The question is which of 9 crystals that contain nitrogen has a band gap of 1.558 eV, within 0.100 eV. The band gap is calculated with rSCAN in VASP, one candidate at a time. Before these calculations, all structures were relaxed with r2SCAN.

Known mean atomic masses of the candidates:

```
candidate         mean atomic mass (u)
Hf3SiCN3 (P4mm)                   77.2
Al2Ga2InN5 (R3m)                  37.8
Ta6CN2 (P312)                    125.1
WMoN2 (P6_3/mmc)                  77.0
Al5InN6 (Cm)                      27.8
CuCSN (P6_3mc)                    30.4
Sc5InN6 (Cm)                      35.3
GaAlN2 (P3m1)                     31.2
TaNb3CN3 (Pmm2)                   64.2
```

For crystals that contain nitrogen, earlier results link the mean atomic mass to the band gap. A higher mean atomic mass mostly means a smaller band gap. Candidates are chosen accordingly.

The first calculation is for CuCSN. The result is 2.192 eV. The value lies above the target. So the next candidate should have a higher mean atomic mass. Al2Ga2InN5 is chosen, at 37.8 u. Its result is 1.367 eV. A linear estimate from the last two results gives a mean atomic mass of about 36.1 u. The closest remaining candidate is Sc5InN6, with 35.3 u. Its result is 1.497 eV. This crystal matches the target of 1.558 eV. The search is complete after three runs.